Task: tune the biaxial strain in the (0001) plane until MoP (WC type) has a volume per atom of 14.995 Å³, within 0.040 Å³. All runs are SevenNet-l3i5 in SevenNet 0.13.0. The available settings are limited to -2.4, -1.2, 0, +1.2 and +2.4 %, and the answer must be sought among these.

Run 1 at 0 % gives 14.599 Å³. +2.4 % is the next setting to try, since the current value is too low and stretching a crystal usually gives it more volume. It comes out at 15.012 Å³.

That is within the tolerance, so the search stops here after two runs. Between the runs, interpolation gives about +2.30 % for exactly 14.995 Å³.